# Dependence of the volume per atom of MgF2 (rutile) on strain along [100] under uniaxial stress

Problem: find the strain along [100] under uniaxial stress at which the volume per atom of MgF2 (rutile) reaches 10.866 Å³ within 0.009 Å³. The volume per atom is calculated with PBEsol in VASP. Runs can be performed at -4.5, -3, -1.5 and 0 %, and at no other setting.

The first run, at -1.5 %, gives 10.848 Å³.

The setting 0 % is chosen next, since the value so far is too low and stretching a crystal usually gives it more volume. The calculation at 0 % gives 10.894 Å³.

Between the neighbouring settings -1.5 % and 0 % the result passes 10.866 Å³, yet both results lie outside the tolerance. The best available setting is -1.5 %, giving 10.848 Å³. A linear estimate puts the target at roughly -0.9 %.